ZnCd2PbSe4 (P3m1): the pressure that gives a chosen mean nearest-neighbour distance

The mean nearest-neighbour distance of ZnCd2PbSe4 (P3m1) should reach 2.573 Å within 0.004 Å. The pressure is varied to find the point. Method: PBE, program: VASP. The available settings are 0, 1.5, 3, 4.5 and 6 GPa. No others can be run.

Starting point: 0 GPa. Result: 2.644 Å.

The value so far is too high. It is known that pressure usually brings the atoms closer together. So the next setting is 1.5 GPa. It gives 2.617 Å.

The last two points on a straight line give about 3.9 GPa for the target. The run goes to 4.5 GPa, the nearest option, and gives 2.574 Å.

The target was 2.573 Å. This result is within the tolerance. No further runs are needed.